### Protocol: finding a chosen elastic constant C12 within a set of crystals of space group F-43m

The task is to find, among 16 crystals of space group F-43m, one with an elastic constant C12 of 33.28 GPa ± 4.00 GPa. Candidates are calculated one after another with PET-MAD-S 1.6 in UPET 0.3.1. The following values of volume per atom come from earlier calculations on the candidates.

<table>
<tr><th>candidate</th><th>volume per atom (Å³)</th></tr>
<tr><td>InCu4Sn</td><td>14.95</td></tr>
<tr><td>InCu2Au</td><td>15.57</td></tr>
<tr><td>CaLaCd4</td><td>25.26</td></tr>
<tr><td>TiCu4Ir</td><td>12.46</td></tr>
<tr><td>In5AuS8</td><td>22.80</td></tr>
<tr><td>KLaCd4</td><td>26.56</td></tr>
<tr><td>LiTlGeF6</td><td>14.22</td></tr>
<tr><td>TiInAgPd</td><td>17.08</td></tr>
<tr><td>TiAlAgPd</td><td>15.70</td></tr>
<tr><td>KAl2Ga</td><td>21.80</td></tr>
<tr><td>Li2AlAg</td><td>15.45</td></tr>
<tr><td>SrLaCd4</td><td>26.30</td></tr>
<tr><td>AgAu2Pt</td><td>17.17</td></tr>
<tr><td>BaLaCd4</td><td>27.44</td></tr>
<tr><td>TiCu4Ru</td><td>12.43</td></tr>
<tr><td>Sc2AuSn</td><td>20.92</td></tr>
</table>

A guide for the search comes from earlier results for crystals of space group F-43m. Within this group, a larger volume per atom mostly goes with a lower elastic constant C12.

The first candidate is KLaCd4, with an elastic constant C12 of 24.92 GPa. Because the last result falls short of the target, CaLaCd4 is taken next for its smaller volume per atom of 25.26 Å³. Its result is 31.16 GPa. This value satisfies the tolerance, and the search among the crystals stops with this one.